Finding the biaxial strain in the (100) plane at which ZrHfTi2Si2Ge2 (Pm) reaches a target volume per atom

Goal: find the biaxial strain in the (100) plane that gives ZrHfTi2Si2Ge2 (Pm) a volume per atom of 16.46 Å³, to within 0.03 Å³. Method: PBE in VASP. The available settings are -3, -2, -1 and 0 %. No other values can be run.

The first run is at -3 %. It gives 16.32 Å³.

The current result is too low. We know that stretching a crystal usually gives it more volume. So we move to -2 %. The result there is 16.48 Å³.

This is within the tolerance. The search ends after two runs.